This entry records a search among 13 crystals that contain oxygen for an effective electron mass of 0.210 mₑ, within 0.010 mₑ. I run revPBE+D3(BJ) in CP2K for one candidate at a time. Below is the band gap of each candidate, taken from earlier calculations.

| candidate | structure | band gap (eV) |
|---|---|---|
| CsNaI2O8 | R-3m | 1.9 |
| AlInO3 | R32 | 2.4 |
| KAlGeO4 | P6_3 | 3.9 |
| Si2N2O | Cmc2_1 | 5.5 |
| Al2O3 | C2/m | 4.8 |
| Ca10ZnCdO12 | C2/m | 3.2 |
| SiO2 | rutile | 5.4 |
| Zn3CdO4 | Pm | 0.4 |
| Mg2GeSnO6 | R3 | 3.0 |
| Ca12Bi2Sb3PO3 | Fmm2 | 0.9 |
| RbKO | P4/nmm | 1.5 |
| SrPbO2 | Pma2 | 1.1 |
| Zn3N2O8 | P2_1/c | 3.0 |

In earlier results for crystals that contain oxygen, the band gap and the effective electron mass mostly rise together, with a larger band gap usually meaning a larger effective electron mass. This guides my choice.

1. For Mg2GeSnO6, the first candidate, I get 0.303 mₑ.
2. To bring the value down I go to a smaller band gap: CsNaI2O8 at 1.9 eV gives 0.696 mₑ.
3. Against the rule of thumb, CsNaI2O8 takes the value further from the target. So the band gap is not the only factor, and the search continues. To bring the value down I go to a smaller band gap: Zn3CdO4 at 0.4 eV gives 0.096 mₑ.
4. The last two results define a straight line that reaches the target at a band gap of about 0.7 eV. Of the candidates not yet calculated, Ca12Bi2Sb3PO3 (0.9 eV) is closest, and its result is 0.211 mₑ.

The result is close enough to 0.210 mₑ, which makes this the crystal I was after.